Biaxial strain in the (001) plane required for a target strain normal to the plane in Ni5S8 (C2/m)

A target strain normal to the plane of −0.6 %, with a tolerance of 0.1 %, is set for Ni5S8 (C2/m). The required biaxial strain in the (001) plane is located by calculations with PBE in CP2K 2026.2. Calculations can be carried out at -2, -1, +1 and +2 % and at no other settings.

A value of 1.3 % results from the initial run at −2 %. Because a crystal that is stretched in a plane usually gets thinner across it, and the value so far is too high, the search was moved to −1 %. A value of 0.7 % was found.

A straight-line estimate through the last two points gives about +1.2 %. The nearest available setting is +1 %, and it yields −0.6 %. The result is close enough to −0.6 %, so the search is ended. In total, three runs were made.